Among 12 crystals of four elements, we look for one with a minimum direct gap of 4.43 eV, to within 0.09 eV. Each candidate is calculated in turn, with PBE in GPAW 26.7.0 with local orbitals. The crystal structures had been relaxed beforehand, using PBEsol. We start from the known mean atomic mass of each candidate:

| candidate | structure | mean atomic mass (u) |
|---|---|---|
| K2LiBiI6 | Fm-3m | 106 |
| LiInSn2O6 | Pmm2 | 46 |
| CaCdC2O6 | R-3 | 27 |
| Mg3Cd3TeS5 | P3m1 | 58 |
| CaTi2PbO6 | Pmm2 | 44 |
| Zn2GeSnO6 | R3 | 42 |
| AlGaIn2S6 | R3 | 52 |
| Al2GaAsP2 | Imm2 | 43 |
| SrCaTi2O6 | Pmm2 | 32 |
| TaPb2PO6 | Amm2 | 72 |
| AlGaIn2O6 | R3 | 42 |
| Ge2Bi2Te3Se2 | Cm | 123 |

Earlier results give a guide for crystals of four elements: when the mean atomic mass is higher, the minimum direct gap is mostly smaller. First up is K2LiBiI6, with a minimum direct gap of 2.20 eV. That is too low, so next we take a crystal with a lower mean atomic mass: LiInSn2O6, whose mean atomic mass is 46 u. It gives 0.97 eV. The rule of thumb fails for LiInSn2O6, whose result moves away from the target. The mean atomic mass is not everything, so the search goes on. Since the result is below the target, we pick SrCaTi2O6, with a lower mean atomic mass of 32 u. Result: 2.20 eV. The value is too low. Going to a lower mean atomic mass, the next candidate is CaCdC2O6 at 27 u, giving 4.40 eV. So this is the crystal we wanted, and the search ends here.